Using PBEsol in VASP 6.6.1, we searched for the biaxial strain in the (001) plane that brings the in-plane stress of Sn4PbSe5 (I4/mmm) to 2.2 GPa, with a tolerance of 0.2 GPa. The set of settings we were able to run comprises -1.6, -0.8, +0.8 and +1.6 % and nothing else.

Our starting point was -0.8 %, where the calculation gave -1.3 GPa.
Since more stretching needs more tensile stress, and the value found so far was too low, the search shifted to +1.6 %, where the result was 2.2 GPa.
The result matches the target of 2.2 GPa within the tolerance, and with two runs made the search was finished.